The goal is a band gap of 2.292 eV for KLaTiO4 (P4/nmm), within 0.005 eV. We change the biaxial strain in the (001) plane and calculate the band gap with LDA, using CP2K 2026.2. Structure relaxation was a separate step. It used another method, r2SCAN. The available settings are -1.6, -0.8, 0, +0.8 and +1.6 %. No other values can be used.

We start at 0 %. The result is 2.343 eV. Too high. With only one run, the direction is unknown. So we try -1.6 % next and get 2.390 eV. From the last two runs, a straight line points to about +1.74 %. We use +1.6 %, the nearest available setting. The result is 2.290 eV. That meets the target of 2.292 eV. No more runs are needed.